There are 10 crystals of space group C222 that contain phosphorus to choose from. The aim is a bulk modulus of 53.71 GPa, within 0.80 GPa. Candidates are calculated one after the other with PET-OMAD-S in UPET.

Each candidate's formation energy is available from earlier calculations. These values appear in the table that follows.

| candidate | formation energy (eV/atom) |
|---|---|
| Ga4Cu2AsPSe4 | -0.420 |
| Ga6AsP5 | -0.385 |
| ZnCd3P8 | -0.119 |
| Zn3CdP8 | -0.148 |
| Sc4Cu2AsPSe4 | -0.931 |
| In3SbP2 | -0.125 |
| Al6SbAsP4 | -0.440 |
| In6SbAsP4 | -0.159 |
| AlGa2In3P6 | -0.312 |
| Al6AsP5 | -0.544 |

Earlier results suggest a rule that holds for crystals of space group C222 that contain phosphorus. Where the formation energy is higher, the bulk modulus is mostly lower. We follow this rule in choosing candidates.

The search starts with Zn3CdP8, which gives 57.68 GPa.

Too high. We move to a higher formation energy and select ZnCd3P8, with -0.119 eV/atom. There the value is 53.22 GPa.

The result matches the target of 53.71 GPa. This crystal is the one sought.